# Setting the volume per atom of CsPbBrCl2 (P4/mmm) by biaxial strain in the (100) plane

Which biaxial strain in the (100) plane gives CsPbBrCl2 (P4/mmm) a volume per atom of 38.7 Å³? A deviation of up to 0.1 Å³ is accepted. The volume per atom is calculated with MACE-MPA-0 in MACE. The available settings are -3, -2, -1 and 0 %. No others can be computed.

At 0 %, the result is 39.9 Å³.
The value so far is too high. Since stretching a crystal usually gives it more volume, the next setting is -2 %. It gives 38.6 Å³.
Close enough to the target of 38.7 Å³. The search ends after two runs.